Let me now determine at which strain along [100] under uniaxial stress the transverse strain of CoIrRuW (Pmmm) equals -0.468 % to within 0.050 %. I calculate it with optB88-vdW, running CP2K 2026.2. Runs are possible at -1.5, -0.75, +0.75 and +1.5 %, and at no other settings.

To start, I take +0.75 % and get -0.246 %. So far the result is too high, and I know that a crystal that is stretched in one direction usually shrinks across it. That points me to +1.5 %. It gives -0.485 %. That meets the target -0.468 % within the tolerance, and I stop. For exactly -0.468 %, interpolation between the runs gives about +1.447 %.